## Locating the strain along [001] under uniaxial stress at which InP (zinc blende) attains a prescribed minimum direct gap

Calculations with PBE in Elk 10.4.9 are used to determine the strain along [001] under uniaxial stress at which InP (zinc blende) attains a minimum direct gap of 0.62 eV, to within 0.01 eV. Before these calculations were made, the structures had been relaxed with a different method, PBEsol. The calculations, however, can be carried out only at the settings 0, +0.8, +1.6 and +2.4 %, and the answer must therefore be sought among these values.

The search opens with a run at +1.6 %, which gives 0.59 eV.
The value so far lies below the target, but one run alone does not reveal the direction in which to move, so a second is made at +0.8 %, giving 0.62 eV.
This meets the target 0.62 eV within the tolerance, which concludes the search after two runs.